Matching a required maximum zone-centre phonon frequency without LO shift among crystals of space group Amm2 that contain silicon

Among 12 crystals of space group Amm2 that contain silicon, one with a maximum zone-centre phonon frequency without LO shift of 425 cm⁻¹ to within 20 cm⁻¹ is sought. Each candidate in turn is calculated with PET-OMAD-S in UPET. From earlier calculations, the mean nearest-neighbour distances of the candidates are as follows.

| candidate | mean nearest-neighbour distance (Å) |
|---|---|
| Zr3HfSi8 | 2.563 |
| Si7Sn | 2.378 |
| ZrTi7Si8 | 2.599 |
| ZrWSi2Ge2 | 2.719 |
| Ti2NbVSi8 | 2.471 |
| HfTaSi4 | 2.536 |
| NbWSi3Ge | 2.645 |
| TiSi3C4 | 1.906 |
| WMoSi2Ge2 | 2.623 |
| HfSi3C4 | 1.922 |
| Si5Ge3 | 2.373 |
| Ti3Mo3Si4 | 2.465 |

The choice of candidates rests on earlier results for crystals of space group Amm2 that contain silicon: in these, a larger mean nearest-neighbour distance usually comes with a lower maximum zone-centre phonon frequency without LO shift.

WMoSi2Ge2 is taken first, with a result of 362 cm⁻¹. The result is too low. The next candidate therefore has a smaller mean nearest-neighbour distance: HfTaSi4, at 2.536 Å, which gives 446 cm⁻¹. A straight line through the last two results suggests a mean nearest-neighbour distance near 2.558 Å. Zr3HfSi8, at 2.563 Å, is the nearest remaining candidate and yields 438 cm⁻¹. The result agrees with 425 cm⁻¹ within the tolerance, which identifies this crystal as the one sought.